Searching point defects in crystals that contain thallium for a chosen maximum gap near the Fermi level

Out of 9 point defects in crystals that contain thallium, one with a maximum gap near the Fermi level of 0.93 eV is sought, within 0.07 eV. Each candidate is calculated in turn with PBEsol in the unnamed code. For each candidate, the distance to the site's neighbours is already known from previous calculations. The table lists these values.

| candidate | crystal structure | defect | mean distance to neighbours (Å) |
|---|---|---|---|
| NbTl3S4 | I-43m | 16.7% Hg | 2.87 |
| TlS | I4/mcm | Zn-doped, cell of 32 atoms | 3.20 |
| VTlO3 | Pbcm | H-doped, cell of 40 atoms | 1.68 |
| TlAgTe | Pnma | I-doped, cell of 24 atoms | 3.11 |
| ScTlS2 | P6_3/mmc | Cd-doped, +1% biaxial strain in the (0001) plane, cell of 32 atoms | 2.67 |
| Tl2O | – | F-doped, sheet, cell of 36 atoms | 2.64 |
| LuTlSe2 | R-3m | 12.5% P | 2.74 |
| Tl2BiSbTe4 | P-1 | Zn-doped, cell of 32 atoms | 3.14 |
| TlAg2I3 | Cmcm | Cl-doped, cell of 24 atoms | 2.53 |

Earlier results for point defects in crystals that contain thallium show that those with a larger distance to the site's neighbours mostly have a smaller maximum gap near the Fermi level. This guides the choice of the next candidate.

1. The search starts with I-doped TlAgTe, which gives 0.47 eV.
2. Too low. The search moves to a smaller distance to the site's neighbours and takes NbTl3S4 with 16.7% Hg (2.87 Å). Its result is 0.93 eV.

That settles it: this is the crystal that was looked for.